## Finding the strain along [0001] under uniaxial stress for a set density in Hg3Te2Se (P3m1)

Here, optB88-vdW calculations in VASP locate the strain along [0001] under uniaxial stress that gives Hg3Te2Se (P3m1) a density of 7.57 g/cm³ to within 0.01 g/cm³. Runs are possible at -3.6, -2.4, -1.2 and 0 % only.

The first run, at 0 %, gives 7.50 g/cm³. So far the result is too low, and stretching a crystal usually lowers its density. The next run therefore uses −1.2 % and yields 7.53 g/cm³.

The last two runs, joined by a straight line, point to about −2.8 %. The search takes −2.4 %, the nearest available, and obtains 7.57 g/cm³. The value falls within the tolerance of the target, which ends the search.